Which of the crystals of the Cu3Au type that contain tin had the Debye temperature we wanted

The question was which of 10 crystals of the Cu3Au type that contain tin had a Debye temperature of 318 K, within 6 K. We calculated the Debye temperature one candidate at a time, with r2SCAN in VASP. Earlier calculations had already given us the mean nearest-neighbour distance of all the candidates. They are listed here.

| candidate | mean nearest-neighbour distance (Å) |
|---|---|
| CaSn3 | 3.35 |
| YSn3 | 3.32 |
| Mg3Sn | 3.14 |
| Mn3Sn | 2.87 |
| La3Sn | 3.57 |
| LaSn3 | 3.39 |
| Ni3Sn | 2.61 |
| CeSn3 | 3.32 |
| ThSn3 | 3.35 |
| Pt3Sn | 2.85 |

We relied on a trend from earlier results for crystals of the Cu3Au type that contain tin: a larger mean nearest-neighbour distance mostly came with a lower Debye temperature. Our first calculation was for CeSn3 and gave a Debye temperature of 233 K. To bring the value up, the next pick had a smaller mean nearest-neighbour distance. It was Mn3Sn, whose mean nearest-neighbour distance was 2.87 Å, and the result was 316 K. That matched 318 K, which made this the crystal we had been after.